Finding the pressure at which B2PN (Amm2) reaches a set volume per atom

Question: which pressure gives B2PN (Amm2) a volume per atom of 11.608 Å³, within 0.060 Å³? It is answered by runs with PET-OMat-S+D3(BJ) in UPET 0.3.1. The setting must be one of 0, 1, 2 and 3 GPa, as no other runs are possible.

At 0 GPa, the first run gives 12.052 Å³. So far the result is too high, and pressure lowers the volume per atom. This points to 2 GPa as the next setting. It gives 11.495 Å³.

The target lies between the results at 0 GPa and 2 GPa, so 1 GPa, between the two, comes next and gives 11.784 Å³. Neither 1 GPa nor 2 GPa gives a result within the tolerance, although the target of 11.608 Å³ lies between them and no setting exists in between. The nearer one is 2 GPa, which gives 11.495 Å³. Interpolating linearly, the target would be reached at about 1.6 GPa.